Identification of a crystal with a specified band gap among crystals of two elements

A band gap of 2.1 eV, within 0.2 eV, is the target of this search among 12 crystals of two elements. For each candidate, the band gap is obtained from a separate r2SCAN+D4 calculation in VASP. Values of mean nearest-neighbour distance from earlier calculations are given for each candidate in the following table.

| candidate | mean nearest-neighbour distance (Å) |
|---|---|
| BaO (NiAs type) | 2.7338 |
| HgSb (Pbca) | 2.7713 |
| SiSe2 (P3_221) | 2.2926 |
| InP (wurtzite) | 2.5464 |
| Bi3Se4 (R-3m) | 2.9035 |
| MgBr2 (CdI2 type) | 2.6684 |
| BiS2 (Pa-3) | 2.7907 |
| SrH2 (fluorite) | 2.5257 |
| BeO (zinc blende) | 1.6416 |
| Li3Au (Fm-3m) | 2.6893 |
| GaN (zinc blende) | 1.9447 |
| BeSe (zinc blende) | 2.2299 |

Candidates are selected using a trend found in earlier results for crystals of two elements: those with a larger mean nearest-neighbour distance mostly have a smaller band gap.

The first candidate is Bi3Se4, for which a band gap of 0.0 eV is obtained. This result is below the target, so a crystal with a smaller mean nearest-neighbour distance is taken next: SrH2, whose mean nearest-neighbour distance is 2.5257 Å. It gives 1.2 eV. From the last two results, a linear estimate points to a mean nearest-neighbour distance of roughly 2.2424 Å. Among those left, BeSe is closest with 2.2299 Å. It returns 3.1 eV. A linear estimate from the last two results places the target near a mean nearest-neighbour distance of 2.3856 Å. The closest remaining candidate is SiSe2, at 2.2926 Å, which yields 2.0 eV. The target is thereby met within the tolerance, and this crystal is taken as the one looked for.